## The density of states near the Fermi level of crystals that contain titanium: looking for a match

We search 14 crystals that contain titanium for a density of states near the Fermi level of 0.501 states/eV per atom, allowing 0.020 states/eV per atom either way. One candidate at a time, the density of states near the Fermi level is calculated with LDA (VWN) in FLEUR MaX-R8.1. All calculations start from crystal structures relaxed with r2SCAN.

The table below lists the mean atomic mass of each candidate, which is already known.

```
candidate           mean atomic mass (u)
Ti2SiGe (Pmn2_1)                      49
ZrTiSi (R3m)                          56
TiTaRu2 (P4/mmm)                     108
TiNbSi2Ge2 (F222)                     57
TiMoSiC3 (P3m1)                       35
TiNiGe (P-62m)                        60
Zr4TiN5 (Immm)                        48
HfTi2TaN4 (Pmm2)                      64
TiTaSi2 (Cmmm)                        71
Ti3TaSi2Ge2 (Pmmm)                    66
ZrTi3Si3Ge (Pm)                       49
ZrTiPd2Si4 (Pm)                       58
Ti2Ta3C5 (C2/m)                       70
TiW3 (Ama2)                          150
```

Among crystals that contain titanium, a higher mean atomic mass usually goes with a higher density of states near the Fermi level, according to earlier results. This helps us decide which candidate to try next.

Our first calculation is for ZrTi3Si3Ge, with a result of 0.313 states/eV per atom. Too low. The next candidate should have a higher mean atomic mass, so we pick TiTaSi2, with 71 u, and get 0.531 states/eV per atom. The value lies above the target, so we turn to Ti3TaSi2Ge2, whose mean atomic mass of 66 u is lower. It comes out at 0.625 states/eV per atom. With Ti3TaSi2Ge2 we ended up further from the target, contrary to the rule of thumb. Clearly mean atomic mass does not decide everything, and we continue. We are too high, which points to a crystal with a lower mean atomic mass. With 56 u, ZrTiSi fits, and it gives 0.495 states/eV per atom. That makes this crystal the one we wanted, and the search is done.